### Volume per atom of Ba3ZrTi2O9 (Cmm2) as a function of biaxial strain in the (100) plane

We search for the biaxial strain in the (100) plane that brings the volume per atom of Ba3ZrTi2O9 (Cmm2) to 13.942 Å³ ± 0.020 Å³, using PET-MAD-S 1.6 in UPET. No settings other than -0.8, 0, +0.8 and +1.6 % can be run.

We start at +0.8 % and obtain 13.794 Å³.

The current value is too low. It is known that stretching a crystal usually gives it more volume. Accordingly, +1.6 % comes next and yields 13.955 Å³. The tolerance is met, and the search concludes.